### Screening crystals that contain aluminium by Young's modulus

We want a crystal with a Young's modulus of 326.9 GPa, to within 9.0 GPa, from a list of 14 crystals that contain aluminium. The calculations, with HSE06 in VASP 6.6.1, go one candidate at a time. The table below gives the volume per atom for each candidate, taken from earlier calculations.

| candidate | volume per atom (Å³) |
|---|---|
| AlAgHg2Te4 (I-42m) | 33.0 |
| Al2CuAgTe4 (I-4) | 29.1 |
| AlCuTe2 (I-42d) | 27.7 |
| AlCd2AgS4 (I-42m) | 23.4 |
| AlCd2AgSe4 (I-42m) | 26.8 |
| LaAlO3 (R-3c) | 10.8 |
| AlCd2AgTe4 (I-42m) | 33.1 |
| AlCuSe2 (I-42d) | 21.9 |
| AlCdAgHgTe4 (I-4) | 33.0 |
| AlAgTe2 (I-42d) | 30.8 |
| Al4GaAs3P2 (I-4m2) | 21.8 |
| AlN (wurtzite) | 10.4 |
| Al2CuAgO4 (P-6m2) | 10.5 |
| AlGa2Ag3S6 (P31m) | 18.7 |

The choice of candidates is guided by what earlier results show for crystals that contain aluminium: a larger volume per atom usually comes with a lower Young's modulus.

We start with AlCdAgHgTe4. Its Young's modulus is 43.4 GPa.

Since the value falls short, the search moves to AlN, whose volume per atom of 10.4 Å³ is smaller. It gives 328.8 GPa.

The value now falls within the accepted range around the target, so this is the crystal the search was after.